### Strain along [001] under uniaxial stress and the transverse strain of MgZn3O4 (P-43m)

The strain along [001] under uniaxial stress is sought at which the transverse strain of MgZn3O4 (P-43m) comes to −0.6 %, to within 0.1 %. Runs use PBE with VASP. Calculations are available only at -3, -1.5, +1.5 and +3 %.

At −1.5 %, the starting point, the result is 0.6 %. The current result is too high, and a crystal that is stretched in one direction usually shrinks across it. The search therefore moves to +1.5 %. This gives −0.6 %. This is within the tolerance of the target, and the search ends after two runs.